The question is which of 13 crystals of space group P4/mmm that contain molybdenum has a maximum zone-centre phonon frequency without LO shift of 302 cm⁻¹, within 20 cm⁻¹. We calculate the maximum zone-centre phonon frequency without LO shift with LDA in VASP, one candidate at a time.

For each candidate the mean atomic mass is already available, as listed below.

| candidate | mean atomic mass (u) |
|---|---|
| CuMo | 79.7 |
| PtMo | 145.5 |
| Pt2WMo | 167.5 |
| RuMo | 98.5 |
| W3MoO12 | 52.5 |
| Ru2WMo | 120.5 |
| Al5AgWMo | 65.3 |
| Rh2WMo | 121.4 |
| TaMoN2 | 76.2 |
| Ta3Mo | 159.7 |
| TiTaW2Mo4 | 122.5 |
| CoMo | 77.4 |
| VMoC2 | 42.7 |

We can lean on what is known for crystals of space group P4/mmm that contain molybdenum. There, those with a higher mean atomic mass have mostly shown a lower maximum zone-centre phonon frequency without LO shift, and this guides the choice. First we calculate Pt2WMo. The result is 227 cm⁻¹. Since that's too low, we look for a lower mean atomic mass. For Ta3Mo the mean atomic mass is 159.7 u, and the result is 206 cm⁻¹. The rule of thumb doesn't hold for Ta3Mo: the result got further from the target, so other things matter besides the mean atomic mass. We're under the target, so the next candidate should have a lower mean atomic mass. PtMo has 145.5 u, and it comes out at 193 cm⁻¹. Against what the rule of thumb suggests, PtMo takes us further from the target, which shows the mean atomic mass isn't the whole story. We're under the target, so the next candidate should have a lower mean atomic mass. TiTaW2Mo4 has 122.5 u, and it comes out at 301 cm⁻¹. Since the result is within the tolerance of the target value, this is the crystal we wanted.